At which strain along [0001] under uniaxial stress does the volume per atom of SiC (R3m) reach 10.29 Å³, within 0.01 Å³? I answered this with MEAM calculations in LAMMPS. I have -1, -0.5, 0, +0.5 and +1 % to choose from when setting up runs, and nothing in between.

At +0.5 % the result is 10.39 Å³. The result so far is too high. Since stretching a crystal usually gives it more volume, I moved to 0 %, which gives 10.35 Å³. That step went the right way but not far enough, so I went further, to -1 %. It gives 10.28 Å³. That is close enough to 10.29 Å³, so I ended the search here.